## Selecting one of the crystals of space group Cm that contain phosphorus by its formation energy

The aim of this search is a formation energy of -0.24 eV/atom within 0.01 eV/atom among 11 crystals of space group Cm that contain phosphorus. The formation energy of each candidate was calculated individually with MACE-MPA-0+D3(BJ) in MACE 0.3.16. I used the already known mean atomic masses of the candidates, collected in the following table.

| candidate | mean atomic mass (u) |
|---|---|
| Ga3In3Sb4AsP | 95.5 |
| Ga8AsP7 | 53.1 |
| Al3SbAsP | 51.4 |
| In6SbAs2P3 | 87.8 |
| Al2In2PN3 | 44.6 |
| Al2GaAs2P | 50.8 |
| In6AsP5 | 76.6 |
| Al6SbAs2P3 | 43.9 |
| Al2SbP | 51.7 |
| Al5GaAs4P2 | 47.2 |
| GaInAsP | 72.6 |

Among crystals of space group Cm that contain phosphorus, a higher mean atomic mass has mostly gone with a higher formation energy in earlier results, and I chose candidates accordingly.

The formation energy of Ga8AsP7, the first candidate, is -0.40 eV/atom. Because this is too low, I picked GaInAsP next, with a higher mean atomic mass (72.6 u). The calculation yields -0.24 eV/atom. This crystal is therefore the one I was looking for.